We're looking among 11 crystals that contain strontium for one with an elastic constant C13 of 46.26 GPa, to within 2.00 GPa. We work through them one by one, using PET-MAD-S 1.6 in UPET. For each candidate, the mean nearest-neighbour distance is already known from earlier calculations, as shown in the table.

\begin{tabular}{lr}
\hline
candidate & mean nearest-neighbour distance (Å) \\
\hline
SrPd2GeAs (I4mm) & 2.691 \\
K5Sr2Sb3 (I4/mmm) & 3.547 \\
SrLaBi (I4/mmm) & 3.449 \\
Sr2VAlO6 (P4/mmm) & 2.019 \\
SrCaCd4Sb4 (P-3m1) & 2.965 \\
BaSrF4 (P4/mmm) & 2.561 \\
SrMgSe2 (R-3m) & 2.877 \\
SrHfCl2 (P-3m1) & 2.820 \\
CsSrBrCl2 (P4/mmm) & 3.098 \\
SrMoGeO6 (P312) & 1.970 \\
SrHfBiSb (R3m) & 3.052 \\
\hline
\end{tabular}

Earlier results for crystals that contain strontium show that those with a larger mean nearest-neighbour distance mostly have a lower elastic constant C13. We can use that to guide the choice.

The first candidate is SrHfCl2, which gives 16.47 GPa.

Too low. Next is BaSrF4, whose mean nearest-neighbour distance is smaller at 2.561 Å, and it gives 45.28 GPa.

So this is the crystal we were looking for.